Tuning the density of BaCaSb4 (Pm) by biaxial strain in the (100) plane

For BaCaSb4 (Pm), the biaxial strain in the (100) plane is sought at which the density equals 5.962 g/cm³ to within 0.009 g/cm³. The runs are done with PBEsol in VASP. Runs are available only at -3, -2, -1 and 0 %.

The search starts at -2 %, which gives 6.085 g/cm³. So far the value was too high. The next setting, -1 %, lies on the side indicated by the fact that stretching a crystal usually lowers its density. Its result was 6.025 g/cm³. A linear estimate points to roughly +0.1 %, so the next run is at the nearest setting, 0 %. It gives 5.966 g/cm³. This meets the target of 5.962 g/cm³ within the tolerance, and the search stops after three runs.